**Finding the strain along [11-20] under uniaxial stress that gives GaN (wurtzite) a chosen density**

At which strain along [11-20] under uniaxial stress does the density of GaN (wurtzite) come to 6.154 g/cm³, within 0.006 g/cm³? Calculations with PBEsol in VASP 6.6.1 answer this. Runs are available only at the following settings: -1.2, 0, +1.2 and +2.4 %.

The search starts at 0 %, which gives 6.120 g/cm³. At this point the value is too low. We know that stretching a crystal usually lowers its density. Following that, the next choice is −1.2 %, and the result is 6.158 g/cm³. The result lies within the tolerance, and the search is finished. An interpolation between the runs puts the point of exactly 6.154 g/cm³ at about −1.07 %.